**Screening crystals that contain tin for a target effective hole mass**

Which of 12 crystals that contain tin has an effective hole mass of 1.6 mₑ, to within 0.1 mₑ? To answer this, candidates are calculated one after another with LAK in VASP. The calculations were performed on structures that had been relaxed with rev-vdW-DF2 beforehand.

Earlier calculations provide the minimum direct gap for every candidate, as given in the following table.

```
candidate   structure  minimum direct gap (eV)
GeSnO2         P4/nmm                     1.24
SnBiSbTe4         R3m                     0.42
GeSn2Se3S3       P3m1                     0.95
Sn4TeSe2S          Pm                     0.99
Ge3SnSe4           Pm                     1.20
MgSn3O4          P4mm                     2.13
SnPbO2         P4/nmm                     2.00
HfSn2Se3S3       P3m1                     1.69
Ge3SnS4            Pm                     1.61
ZnSn3O4          P4mm                     1.98
CdSn3O4          P4mm                     1.41
ZrSn2Se6         C2/m                     0.91
```

The choice of candidates is guided by earlier results for crystals that contain tin, in which a larger minimum direct gap mostly accompanies a larger effective hole mass. Starting with ZrSn2Se6, one obtains an effective hole mass of 0.4 mₑ. As the result falls short of the target, the next candidate should have a larger minimum direct gap. Ge3SnS4, at 1.61 eV, is chosen and yields 0.5 mₑ. This is too low, so a crystal with a larger minimum direct gap is taken next. The choice is SnPbO2, with a minimum direct gap of 2.00 eV, and it gives 1.7 mₑ. This crystal therefore meets the target of 1.6 mₑ, and the search concludes after three runs.